## Matching a desired minimum direct gap within films with (010) faces

We search 11 films with (010) faces for a minimum direct gap of 4.1 eV within 0.1 eV. The minimum direct gap of each candidate is calculated separately with PBEsol in the unnamed plane-wave code. The table below gives the mean nearest-neighbour distance of each candidate. All values come from earlier calculations.

\begin{tabular}{lrrr}
\hline
candidate & crystal structure & film & mean nearest-neighbour distance (Å) \\
\hline
TlAgSe(010) & Pnma & 4.6 Å & 2.680 \\
SrTaNO2(010) & Pmc2\_1 & 11.5 Å & 2.028 \\
Ga3InSbAs3(010) & Cm & 10.4 Å & 2.491 \\
GaIn4Sb3As2(010) & Cm & 4.4 Å & 2.608 \\
Al5As2P3(010) & Imm2 & 9.8 Å & 2.372 \\
Al2In2PN3(010) & Cm & 7.0 Å & 1.962 \\
Mg2Zn4Te3S3(010) & Cm & 12.4 Å & 2.388 \\
KCSN(010) & Pbcm & 13.1 Å & 1.713 \\
GaAlP2(010) & Pmc2\_1 & 13.3 Å & 2.332 \\
NbVO5(010) & Cm & 7.4 Å & 1.732 \\
ThTi2O6(010) & C2/m & 5.7 Å & 1.887 \\
\hline
\end{tabular}

Among films with (010) faces, a larger mean nearest-neighbour distance mostly goes with a smaller minimum direct gap. This is known from earlier results. We use it to choose the next candidate.

The search starts with Ga3InSbAs3(010), which gives 0.7 eV. The value lies below the target. The next choice is KCSN(010), with a smaller mean nearest-neighbour distance of 1.713 Å. It gives 4.1 eV. The crystal therefore meets the target. No further candidates were examined.